Which of 8 crystals that contain gallium has a band gap of 2.86 eV, within 0.10 eV? We calculated the band gap for one candidate at a time with PBEsol in GPAW 26.7.0. The geometries used here come from an earlier relaxation with PBE.

Each candidate's mean atomic mass, already known, is given below.

| candidate | structure | mean atomic mass (u) |
|---|---|---|
| BaNaGaIn2P4 | P-42m | 64.8 |
| ScAlGaInO6 | R3 | 35.2 |
| GaAlN2 | Pmc2_1 | 31.2 |
| Ga8As7P | Cm | 69.6 |
| SrZrGa4Pd4 | P4mm | 88.3 |
| Ga2NiO4 | R3m | 37.4 |
| AlGaInP3 | P3m1 | 50.7 |
| GaInBiAs | Pmm2 | 117.1 |

Among earlier results for crystals that contain gallium, those with a higher mean atomic mass mostly have a smaller band gap, which guides the choice here. The search starts with SrZrGa4Pd4, giving 0.00 eV. That is too low, so next is a crystal with a lower mean atomic mass: GaAlN2, at 31.2 u. It gives 2.84 eV. That identifies the crystal sought, and no further candidates are needed.